# Setting the volume per atom of K2BaSnO4 (C2/m) by varying the biaxial strain in the (100) plane

The aim here is to find the biaxial strain in the (100) plane at which the volume per atom of K2BaSnO4 (C2/m) comes to 17.658 Å³, within 0.050 Å³. Each step is a SevenNet-l3i5+D3(BJ) calculation run in SevenNet. Calculations are available only at 0, +1.2, +2.4 and +3.6 %, so the answer has to be one of these settings.

Starting at +3.6 %, we find 18.363 Å³. With the value too high, the relevant fact is that stretching a crystal usually gives it more volume. Accordingly the next run uses +2.4 %, giving 18.026 Å³. Fitting a straight line to the last two runs puts the target at about +1.1 %. We take +1.2 %, as close as we can get, and find 17.689 Å³. We have thus reached 17.658 Å³ within the tolerance, and the search finishes here.